### Screening crystals of space group Cm for a chosen Young's modulus

The question here is which of 14 crystals of space group Cm has a Young's modulus of 87.4 GPa, within 1.0 GPa. We calculate the Young's modulus one candidate at a time with GFN1-xTB in tblite 0.8.0.

We start from what earlier calculations tell us about the volume per atom of each candidate:

| candidate | volume per atom (Å³) |
|---|---|
| Si3Ge2Sn | 24.108 |
| Al2Ga2InAsP4 | 22.614 |
| AlGa6As5P2 | 23.227 |
| Al2Ga3As4P | 22.750 |
| SiSnC8 | 7.885 |
| Al7As3P4 | 21.451 |
| Al2Ga2InAs4P | 22.996 |
| Al2Ga3InP6 | 22.564 |
| AlGa5As6 | 23.656 |
| In6SbAs3P2 | 28.376 |
| ScGa5N6 | 12.345 |
| Al5Ga3As7P | 22.376 |
| Al4Ga2InAs6P | 22.634 |
| Ga6SbAs5 | 24.860 |

To choose the next candidate, we lean on earlier results for crystals of space group Cm, which show that those with a larger volume per atom mostly have a lower Young's modulus.

1. Starting with AlGa5As6, the Young's modulus is 74.1 GPa.
2. As the result falls short of the target, Al2Ga2InAs4P, with a smaller volume per atom of 22.996 Å³, is calculated next and gives 71.2 GPa.
3. With Al2Ga2InAs4P we actually got further from the target, which the rule of thumb didn't predict. Clearly the volume per atom doesn't decide everything. With the value below the target, Al5Ga3As7P is tried next for its smaller volume per atom of 22.376 Å³. The result is 77.6 GPa.
4. This is below the target. The next crystal is Al7As3P4, whose volume per atom of 21.451 Å³ is smaller. It gives 87.9 GPa.

So this crystal is the one we wanted, and we are done.